### Screening crystals that contain gallium for a target Debye temperature

Search among 13 crystals that contain gallium for a Debye temperature of 446.9 K, within 10.0 K. Method: MACE-MPA-0 in MACE, one candidate per run.

Previously calculated mean nearest-neighbour distances of the candidates are as follows.

```
candidate    structure  mean nearest-neighbour distance (Å)
Zn4Ga2O7      P6_3/mmc                                 1.99
AlGa4Sb3As2       Imm2                                 2.55
Mg6Al3GaO12         Cm                                 1.95
Ga4CdCuO8        F-43m                                 2.03
GdGaGe           P-6m2                                 2.69
Sc2GaN3          P-6m2                                 2.10
GaAg2BiO4        P-3m1                                 2.13
GaIn2Sb3         I-4m2                                 2.78
Al5GaN6           P31m                                 1.91
Nb2AlGa5          Cmmm                                 2.67
Al2GaP2N          P3m1                                 2.14
AlGa2As2N           Pm                                 2.20
GaAuTeSe        P4/mmm                                 2.85
```

The choice relies on earlier results for crystals that contain gallium: where the mean nearest-neighbour distance is larger, the Debye temperature is mostly lower. Al2GaP2N is calculated first: 484.5 K. Above target. AlGa4Sb3As2, whose mean nearest-neighbour distance is larger at 2.55 Å, gives 256.3 K. The last two results, joined by a straight line, place the target near a mean nearest-neighbour distance of 2.21 Å. AlGa2As2N, with 2.20 Å, is closest of those left. Result: 323.9 K. No remaining candidate has a mean nearest-neighbour distance between 2.14 Å and 2.20 Å, the range implied by the results so far and by the search rule. The search therefore ends without a match. Closest value: 484.5 K, for Al2GaP2N.